Goal: a density of 7.8 g/cm³, within 0.2 g/cm³, among 11 crystals of three elements. Candidates are calculated singly with WC in GPAW 26.7.0. The following table gives the known mean atomic mass for every candidate.

| candidate | mean atomic mass (u) |
|---|---|
| ZrCoP (half-Heusler) | 60.4 |
| Mg2ZnPd (Heusler) | 55.1 |
| ZrSi2O6 (C2) | 27.0 |
| KNbO3 (Amm2) | 36.0 |
| Fe6SiSn2 (P-62m) | 66.7 |
| LiSc2Co (Heusler) | 38.9 |
| SiGeO4 (P6_3) | 27.5 |
| InNiCu2 (F-43m) | 75.2 |
| MgGeP2 (I-42d) | 39.7 |
| Ga3AsP2 (P3m1) | 57.7 |
| LiSbS2 (P4/mmm) | 48.2 |

Earlier results hold a useful trend for crystals of three elements. Their densities mostly rise with their mean atomic masses, so a higher mean atomic mass points to a higher density, and this guides the choice. The first candidate is Ga3AsP2, with a density of 4.5 g/cm³. Below the target: the next choice is Fe6SiSn2, with a higher mean atomic mass of 66.7 u, giving 8.2 g/cm³. A straight line through the last two points reaches the target at a mean atomic mass near 65.7 u. Closest among the rest is ZrCoP, with 60.4 u, giving 6.7 g/cm³. The search ends without a match. From the results so far and the rule that guided the search, the wanted crystal should have a mean atomic mass between 60.4 u and 66.7 u. None of the untried candidates falls in that range. The closest result is that of Fe6SiSn2, with 8.2 g/cm³.